**Finding the biaxial strain in the (001) plane at which CoSbS (P2_13) reaches the wanted density**

At which biaxial strain in the (001) plane does the density of CoSbS (P2_13) come to 7.70 g/cm³, within 0.01 g/cm³? We answer this with PBEsol calculations in GPAW. Runs are possible only at -2.4, -1.6, -0.8 and 0 %.

We start at 0 % and obtain 7.41 g/cm³. It is known that stretching a crystal usually lowers its density. With the value too low, the next setting is -1.6 %, and it gives 7.60 g/cm³. A straight line through the last two runs reaches the target at about -2.44 %. The nearest available setting, -2.4 %, gives 7.70 g/cm³. The target, 7.70 g/cm³, is met within tolerance. Search complete.